**Determination of the pressure giving a set lattice parameter c for Al8Sb3As4N (P3m1)**

We seek the pressure that brings the lattice parameter c of Al8Sb3As4N (P3m1) to 26.699 Å, within 0.010 Å, using PET-OMat-S calculations in UPET 0.3.1. Only the settings 0, 0.5, 1 and 1.5 GPa are available for calculation.

At 0.5 GPa, the first run gives 26.731 Å.

Result so far: too high. Known relation: pressure usually shortens the lattice parameters. Next setting accordingly: 1.5 GPa. Value: 26.623 Å.

Estimate (straight line, last two runs): 0.80 GPa. Available setting closest to it: 1 GPa, with 26.676 Å.

The target 26.699 Å falls between the results for 0.5 GPa and 1 GPa, which are adjacent settings. Both miss the tolerance. Closest: 1 GPa, at 26.676 Å. A straight line between the two results crosses the target near 0.79 GPa.